A search was made for the biaxial strain in the (001) plane that brought the elastic constant C11 of AlInAs2 (P-4m2) to 109 GPa, within 1 GPa, using calculations with PBEsol in Quantum ESPRESSO. Only the settings 0, +0.75, +1.5 and +2.25 % were accessible to the calculations.

A first calculation was carried out at 0 % and gave 115 GPa. Because the opening run sat at an extreme of the range and its result exceeded the target, the search continued from the one side left open. Setting +1.5 % was tried next and yielded 109 GPa. This met the target of 109 GPa within the tolerance, and no further runs were made.